Search over biaxial strain in the (0001) plane for a given density of WMo2N3 (P-3m1)

For WMo2N3 (P-3m1), the biaxial strain in the (0001) plane is varied until the density is within 0.020 g/cm³ of 11.573 g/cm³. The runs use PBEsol in VASP. Results can be obtained for 0, +1, +2 and +3 %, and for no setting in between or beyond.

At 0 %, the first calculation gives 11.731 g/cm³.

So far the result is too high. It is known that stretching a crystal usually lowers its density. This points to +2 % as the next setting, and it gives 11.407 g/cm³.

The linear estimate from the last two runs is about +1.0 %. The closest setting that can be run is +1 %, and it gives 11.566 g/cm³.

This meets the target within the tolerance. The search ends after three runs.